This part asks at which pressure the lattice parameter c of ScInN2 (R-3m) comes to 15.5425 Å, with a tolerance of 0.0200 Å. To answer this, calculations were run with MACE-MPA-0 in MACE. No settings other than 0, 4, 8 and 12 GPa can be used in the calculations.

The search starts at 8 GPa, where the result is 15.4002 Å. At this stage the value is too low. Since pressure usually shortens the lattice parameters, the search moved to 4 GPa, and the calculation there gave 15.5350 Å. This is within the tolerance of the target, so the search ends here.